At which strain along [110] under uniaxial stress does the band gap of MgSiP2 (I-42d) come to 2.041 eV, within 0.010 eV? Calculations with HSE06 in the unnamed code are used to answer this. All structures were relaxed with r2SCAN before these calculations. Calculations are available only at the following settings: -2, -1, 0, +1 and +2 %.

At 0 %, the first run yields 1.998 eV.

Being too low, and with the direction not yet known from one run, the result calls for a second run at +2 %. This gives 1.892 eV.

The linear estimate from the last two runs is about -0.8 %. The run is made at -1 %, the nearest available setting, and gives 2.044 eV.

The deviation from the target is within the tolerance. The search therefore ends.